## Biaxial strain in the (11-20) plane needed for a chosen minimum optical phonon frequency in InCuO2 (P6_3/mmc)

Question: at which biaxial strain in the (11-20) plane does the minimum optical phonon frequency of InCuO2 (P6_3/mmc) reach 29.14 cm⁻¹, within 0.60 cm⁻¹? We answer this with PBE calculations in VASP. Only the settings -1.6, -0.8, 0, +0.8 and +1.6 % are available for runs.

We start at 0 %. The result is 35.08 cm⁻¹. The value is above the target. To find the direction, a second run is made at +1.6 %. The result is 40.43 cm⁻¹. Drawing a straight line through the last two results gives about -1.78 %. The next run is at -1.6 %, the nearest option. The result is 29.28 cm⁻¹. The result falls within the tolerance. The search is done, with three runs in total.